The question to be answered is at which pressure the volume per atom of HfTi2GeO8 (P422) reaches 9.493 Å³, within 0.040 Å³. It is answered by calculations with PBE in VASP. Calculations can be carried out at the following settings only: 0, 5, 10, 15 and 20 GPa.

The search is begun at 0 GPa, where 10.134 Å³ is found. The next setting is fixed by the observation that pressure lowers the volume per atom. As the present value is too high, the run is made at 5 GPa. It gives 9.896 Å³.

If the last two points are joined by a straight line, the target is met at roughly 13.5 GPa. At 15 GPa, the nearest setting that can be used, the result is 9.499 Å³. The target of 9.493 Å³ is thus met within the tolerance, and the search is complete after three runs.